Looking among crystals of space group C2 that contain lead for one with a given bulk modulus

The question is which of 12 crystals of space group C2 that contain lead has a bulk modulus of 36 GPa, within 4 GPa. The bulk modulus is calculated with PET-OMat-S in UPET 0.3.1, one candidate at a time.

The table below lists the mean nearest-neighbour distance of each candidate, as known from earlier calculations.

| candidate | mean nearest-neighbour distance (Å) |
|---|---|
| Ge7SnPb6 | 2.76 |
| Sn9Pb | 3.08 |
| Si2Ge3Sn6Pb | 2.67 |
| Si3Pb2C5 | 1.97 |
| Si4Ge6SnPb | 2.49 |
| SiGe3Sn6Pb2 | 2.72 |
| GeSnPb6C4 | 2.44 |
| Zn2Pb2As3P | 2.50 |
| Si3Ge5Pb2 | 2.50 |
| Mg2Hg2Ge3PbAs8 | 2.54 |
| Si3Pb3N8 | 1.83 |
| Mg2Hg2GePb3As8 | 2.62 |

Going by earlier results for crystals of space group C2 that contain lead, those with a larger mean nearest-neighbour distance mostly have a lower bulk modulus. This guides which one to try. First up is Mg2Hg2Ge3PbAs8, which gives 47 GPa. Too high. Moving to a larger mean nearest-neighbour distance, the next candidate is Mg2Hg2GePb3As8 at 2.62 Å, giving 44 GPa. A straight line through the last two results puts the target at a mean nearest-neighbour distance of about 2.83 Å. Of those left, Ge7SnPb6 comes nearest (2.76 Å), and it gives 37 GPa. It falls within the tolerance, so the crystal has been found.